Which of 11 crystals that contain oxygen has a mean nearest-neighbour distance of 1.85 Å, within 0.02 Å? To answer this, the mean nearest-neighbour distance is computed with PBE, using CP2K, for one candidate at a time. Each candidate's mean atomic mass is known beforehand and appears in the following table.

| candidate | structure | mean atomic mass (u) |
|---|---|---|
| TiPbTeO2 | I4mm | 82.9 |
| LaLuAl2O6 | P-3m1 | 46.4 |
| IrO2 | Pa-3 | 74.7 |
| Sr2VBiO6 | I4/m | 53.1 |
| SrO | rock salt | 51.8 |
| BaCaTi2O6 | Imm2 | 36.9 |
| Ti3GeO8 | C2 | 28.7 |
| Sr2MgMoO6 | I4/m | 39.1 |
| Y2TaNbO8 | P1 | 48.3 |
| ZrHfTi2O8 | P-1 | 41.1 |
| SiGe3O8 | Pmm2 | 31.2 |

Earlier results for crystals that contain oxygen indicate that the mean atomic mass and the mean nearest-neighbour distance mostly rise together. Candidates with a higher mean atomic mass are therefore expected to have a larger mean nearest-neighbour distance.

The calculation for Ti3GeO8, the first candidate, gives 1.79 Å.

This is too low, so the next candidate should have a higher mean atomic mass: BaCaTi2O6, with 36.9 u. It gives 2.02 Å.

A straight line fitted to the previous two results reaches the target at a mean atomic mass of about 30.8 u. Of those not yet calculated, SiGe3O8 (31.2 u) comes nearest and yields 1.85 Å.

That result is within the tolerance, so this is the crystal that was sought.